### Finding the right maximum zone-centre phonon frequency without LO shift among crystals that contain gallium

Using the unnamed code with PBEsol, we calculate the maximum zone-centre phonon frequency without LO shift of 16 crystals that contain gallium one at a time until one comes within 20.0 cm⁻¹ of 657.1 cm⁻¹.

The volume per atom of every candidate is already known from earlier calculations. The table below collects these values.

| candidate | structure | volume per atom (Å³) |
|---|---|---|
| GaAlP2 | P3m1 | 20.3 |
| GaP | wurtzite | 20.1 |
| Ga2In5Sb7 | R3m | 32.9 |
| Ga2AsP | Cm | 21.3 |
| ScGa3C3 | P6_3/mmc | 11.9 |
| Ga6SbAsP4 | C222 | 21.8 |
| ScAlGa2O6 | C2/m | 10.1 |
| GaIn5P6 | P3m1 | 24.5 |
| GaIn3As4 | P3m1 | 26.8 |
| GaIn6As7 | R3 | 27.3 |
| AlGaInSb3 | Cm | 30.6 |
| GaIn3P4 | P3m1 | 24.1 |
| GaAlAs2 | P3m1 | 22.7 |
| GaIn5As6 | P3m1 | 27.3 |
| Sc2AlGaN4 | I-4 | 12.5 |
| GaIn5N6 | P3m1 | 14.8 |

The choice is guided by earlier results for crystals that contain gallium: those whose volume per atom is larger mostly have a maximum zone-centre phonon frequency without LO shift that is lower.

Starting with GaIn3As4, the calculation gives 243.8 cm⁻¹. Too low, so a smaller volume per atom is called for. The next choice is ScAlGa2O6, at 10.1 Å³, and it yields 715.8 cm⁻¹. The last two results, joined by a straight line, suggest a volume per atom of about 12.2 Å³. The closest remaining match is ScGa3C3, with 11.9 Å³, giving 694.1 cm⁻¹. From a linear estimate based on the last two results, the target lies at a volume per atom of about 15.0 Å³. Among those left, GaIn5N6 is nearest (14.8 Å³) and gives 644.7 cm⁻¹. So this crystal is the one sought, found in four runs.